I searched 16 crystals of four elements for one with a lattice thermal conductivity at 300 K of 7.91 W/(m K), allowing 0.50 W/(m K) either way. The lattice thermal conductivity at 300 K of each candidate came from a separate PET-MAD-S 1.6+D3(BJ) calculation in UPET. Before starting, we already had the mean atomic mass for all candidates, given in the following table.

| candidate | mean atomic mass (u) |
|---|---|
| SiSn2PbO8 (Cmmm) | 50.1 |
| CaAlAsO (P6_3mc) | 39.5 |
| CaAlPO (P6_3mc) | 28.5 |
| Zn2CdHgTe4 (R3m) | 119.3 |
| TiPtSe2S2 (Cm) | 77.5 |
| Zn2CdHgSe4 (R3m) | 95.0 |
| MgCd4Te3Se2 (R3m) | 101.5 |
| Ba2TiSnO6 (Fm-3m) | 53.7 |
| CaAlSbO (P6_3mc) | 51.2 |
| LiZnPS4 (I-4) | 33.1 |
| SiGeSn2O8 (Cmmm) | 38.8 |
| Ba2ZrTiO6 (Fm-3m) | 51.0 |
| Ba2HfTiO6 (Fm-3m) | 59.7 |
| CaAlBiO (P6_3mc) | 73.0 |
| Zn2CdHgS4 (R3m) | 71.5 |
| Cd4HgTe3Se2 (R3m) | 119.1 |

Among crystals of four elements, a higher mean atomic mass has mostly gone with a lower lattice thermal conductivity at 300 K in earlier results. I used that to guide the choice.

For the first run I took Zn2CdHgSe4, and the result is 1.06 W/(m K).

The value is too low. Going to a lower mean atomic mass leads to Zn2CdHgS4 at 71.5 u, which gives 1.23 W/(m K).

Too low, so the next choice is a crystal whose mean atomic mass is lower. That is CaAlAsO, at 39.5 u, and it comes out at 9.78 W/(m K).

The last two results, joined by a straight line, reach the target at a mean atomic mass near 46.5 u. SiSn2PbO8 is the nearest remaining candidate, at 50.1 u, and comes out at 14.81 W/(m K).

This time the rule of thumb failed: SiSn2PbO8 ended up further from the target. Clearly there is more to it than the mean atomic mass, but the search continues. A higher mean atomic mass is called for, as the last value was too high. For Ba2HfTiO6, with a mean atomic mass of 59.7 u, the calculation gives 7.61 W/(m K).

That is close enough to 7.91 W/(m K), so the search stops with this crystal.